Search over biaxial strain in the (001) plane for ZnO (P4/mmm). Target in-plane stress: -13.33 GPa within 1.00 GPa. Each run is an rVV10 calculation in VASP. Calculations can be done for -2.4, -1.2, +1.2 and +2.4 % and for no other settings.

Run 1, at -1.2 %: -6.36 GPa. Current value: too high. Since more stretching needs more tensile stress, the search moves toward -2.4 %. The run at -2.4 % gives -13.77 GPa. The target was -13.33 GPa. This result is within the tolerance. No further runs are needed. Exactly -13.33 GPa corresponds to about -2.33 %, interpolated between runs.